The task is to find, among 10 crystals that contain boron, a crystal with a band gap of 2.852 eV to within 0.080 eV. Each candidate is calculated in turn with rev-vdW-DF2 in Quantum ESPRESSO 7.5. For each candidate, the mean nearest-neighbour distance has already been calculated, and these values are collected in the following table.

```
candidate  structure  mean nearest-neighbour distance (Å)
AlB2N3          C2/m                               1.4946
SnB4C2           R3m                               1.7596
BSbN2          P-62m                               1.6791
AlB3PN3        P-6m2                               1.7882
BN           WC type                               1.8134
B3PN2             Cm                               1.5486
AlBP2           C2/m                               2.0044
AlBN2             Pm                               1.5373
BSbP2          P-3m1                               2.1277
InB2N3          R-3c                               1.5680
```

Since earlier results for crystals that contain boron show a larger mean nearest-neighbour distance mostly accompanying a smaller band gap, the search among them relied on this tendency.

Starting with InB2N3, the calculated band gap is 2.088 eV. To raise the result, we choose a crystal with a smaller mean nearest-neighbour distance, AlB2N3 at 1.4946 Å, which gives 2.887 eV. Its value matches the target of 2.852 eV within the tolerance, so this crystal is the one the search was looking for.